## RbPb2I5 (I4/mcm): pressure required for a given mean nearest-neighbour distance

Objective: a mean nearest-neighbour distance of 3.2181 Å ± 0.0050 Å for RbPb2I5 (I4/mcm), reached by adjusting the pressure. Method: PBEsol+D3, run in SIESTA 5.4.2. Runs can only be made at the following settings: 0, 2, 4 and 6 GPa.

Starting at 6 GPa, the result is 3.1803 Å. The result so far is too low, and pressure usually brings the atoms closer together. On that basis the search continues with 2 GPa, which returns 3.2317 Å. The results at 2 GPa and 6 GPa bracket the target. A run at 4 GPa, between them, yields 3.2049 Å. The search stops here without a result inside the tolerance. The target, 3.2181 Å, falls between the values from the neighbouring settings 2 GPa and 4 GPa. Setting 4 GPa gives the closest value, 3.2049 Å. By linear interpolation, the target would be reached at about 3.0 GPa.